### Which of the crystals that contain iodine has the wanted band gap

Task: among 8 crystals that contain iodine, identify one whose band gap is 0.34 eV to within 0.08 eV. The band gap is obtained with PBE calculations in Quantum ESPRESSO, one crystal at a time. For reference, earlier calculations provide the formation energy of every candidate:

| candidate | structure | formation energy (eV/atom) |
|---|---|---|
| RbPb2IO6 | Fm-3m | -0.71 |
| Ca4AsPI2 | C2/m | -1.48 |
| Cs3La3Si2I4 | Cc | -0.93 |
| NaLuBiI | P4/mmm | -0.88 |
| RbSe4I | F-43m | 0.13 |
| Cs2RbPb3I9 | P-3m1 | -1.12 |
| Rb2InAuI6 | P4/mmm | -0.88 |
| LiI | wurtzite | -1.35 |

Earlier results suggest that, for crystals that contain iodine, a higher formation energy usually comes with a smaller band gap, so we choose accordingly. The first candidate is LiI. Its band gap comes out at 4.38 eV. Too high, so RbSe4I is tried next, with its higher formation energy of 0.13 eV/atom. Result: 0.00 eV. The result is too low, so a crystal with a lower formation energy comes next: RbPb2IO6, with a formation energy of -0.71 eV/atom. It gives 1.93 eV. Hence the search for the target of 0.34 eV ends after three runs with no match. Both the guiding rule and the results obtained call for a formation energy between -0.71 eV/atom and 0.13 eV/atom, and none of the candidates still untried meets this. The nearest was RbSe4I's value of 0.00 eV.